**Searching among crystals of space group P3m1 for a chosen transverse speed of sound**

The question here is which of 12 crystals of space group P3m1 has a transverse speed of sound of 2.481 km/s, within 0.090 km/s. The transverse speed of sound is calculated with LDA in VASP 6.6.1, one candidate at a time.

The candidates and their known mean atomic mass are these:

```
candidate  mean atomic mass (u)
GaInN2                    53.14
Ga2InN3                   49.38
BeCdSeS                   58.11
YGaN2                     46.66
Al2CS                     24.51
ScGaN2                    35.67
Zn3TeS2                   64.64
B6Sb5As                   62.38
AlGaSbAs                  73.35
HfSiC2                    57.65
AlGa2N3                   34.74
TiSiC2                    24.99
```

The choice is guided by a trend seen in earlier results for crystals of space group P3m1: a higher mean atomic mass mostly comes with a lower transverse speed of sound.

The search opens with Ga2InN3, whose transverse speed of sound is 3.544 km/s.

This is too high, so we turn to a crystal with a higher mean atomic mass: Zn3TeS2, with 64.64 u. It gives 2.514 km/s.

It matches the target of 2.481 km/s, and the search stops with this crystal.